This search looks for the biaxial strain in the (0001) plane that gives W2SeS3 (P3m1) a strain normal to the plane of 0.897 %, allowing 0.080 %. All runs are done in GPAW 26.7.0 with PBE+D3(BJ). For this search, runs are limited to -2.4, -1.2, +1.2 and +2.4 %.

Run 1 is made at -1.2 %. Result: 0.428 %.

With the result too low, the search turns to the side indicated by physics: a crystal that is stretched in a plane usually gets thinner across it. Accordingly, -2.4 % is run next and returns 0.854 %. That lies within the tolerance, so no further run is needed. Total: two runs.